At which share of In replaced by Al does the formation energy of Y2Sc3In3N8 (Pmm2) come to −1.0965 eV/atom, within 0.0200 eV/atom? The question was answered with PBE calculations carried out in the unnamed code. Runs are available at 0, 33.3, 66.7 and 100 % and at no other settings, which means the setting in question can only be one of these.

The initial run is made at 66.7 % and gives −1.2184 eV/atom.

This is too low, and since one run alone does not show which way to go, a second run is made at 100 %, giving −1.3685 eV/atom.

Drawing a straight line through the two most recent points puts the target at roughly 40 %, and the run at 33.3 %, the nearest available setting, yields −1.0895 eV/atom.

Since the value is within the tolerance, the search ends at this run, having used three runs in total.

Taken together, the runs described above are summarized below in the order of their execution.

| share replaced (%) | formation energy (eV/atom) |
|---|---|
| 66.7 | −1.2184 |
| 100 | −1.3685 |
| 33.3 | −1.0895 |